For HfSeS (P3m1), the pressure giving a band gap of 0.27 eV within 0.02 eV is located with LDA calculations in Elk 10.4.9. The calculations use structures previously relaxed with PBE+D3(BJ). Calculations are available only at 0, 0.5, 1 and 2 GPa.

Starting at 0.5 GPa, the result is 0.36 eV. Too high, but with one run the direction is unknown. A second run at 0 GPa gives 0.40 eV. A straight line through the last two runs reaches the target at about 1.62 GPa. The nearest available setting, 2 GPa, gives 0.24 eV. The results at 0.5 GPa and 2 GPa bracket the target. A run at 1 GPa, between the two, gives 0.33 eV. Neither 1 GPa nor 2 GPa, which are neighbours among the available settings, gives a result within tolerance, although the target 0.27 eV lies between their results. Of the two, 2 GPa is closer, with 0.24 eV. A linear estimate places the target at about 1.67 GPa.

All runs described above are listed below in the order in which they were performed.

<table>
<tr><th>pressure (GPa)</th><th>band gap (eV)</th></tr>
<tr><td>0.5</td><td>0.36</td></tr>
<tr><td>0</td><td>0.40</td></tr>
<tr><td>2</td><td>0.24</td></tr>
<tr><td>1</td><td>0.33</td></tr>
</table>